Here I try to find, out of 13 crystals that contain calcium, one whose formation energy is -0.65 eV/atom within 0.10 eV/atom. Each candidate is calculated separately with PBE in the unnamed code. For each candidate, the volume per atom is available from earlier calculations:

| candidate | volume per atom (Å³) |
|---|---|
| Ca3TiBi2C (P-6m2) | 26.21 |
| CaCoPdSb2 (I-4m2) | 22.12 |
| CaNbO3 (cubic perovskite) | 13.01 |
| BaCaCl2F2 (Imma) | 21.52 |
| Ca2ZrTiO6 (I4/m) | 12.41 |
| CaBe2AsP (C2/m) | 16.87 |
| SrCaO2 (R-3m) | 15.77 |
| CaCuGeSe3 (P-6) | 24.00 |
| Ca2In2O5 (Ima2) | 14.62 |
| BaCa4Si3 (P4/mmm) | 30.22 |
| Ca4NbPS8 (C2/m) | 22.76 |
| CaFe2S4 (I4_1/amd) | 18.50 |
| CaTiTeO2 (P3m1) | 16.76 |

For crystals that contain calcium, a larger volume per atom has mostly gone with a higher formation energy in earlier results, and this guided my choice.

CaCoPdSb2 comes first, and its formation energy is -0.43 eV/atom. Too high, so next comes CaFe2S4 with a smaller volume per atom of 18.50 Å³, giving -0.65 eV/atom. So this crystal is the one I was looking for, found after two runs.